Using PET-OMat-S in UPET 0.3.1, we determine at which biaxial strain in the (0001) plane the in-plane stress of MgZn3O4 (P3m1) comes to 1.6 GPa, within 0.3 GPa. The runs were limited to -1.6, -0.8, +0.8 and +1.6 %, and any answer has to be chosen from among these settings.

The search starts at +1.6 %, and the value there is 3.2 GPa.

The value so far is too high. Since more stretching needs more tensile stress, the next setting to try is +0.8 %, which gives 1.7 GPa. At +0.8 % the result, 1.7 GPa, lies close enough to 1.6 GPa, and the search ends after two runs.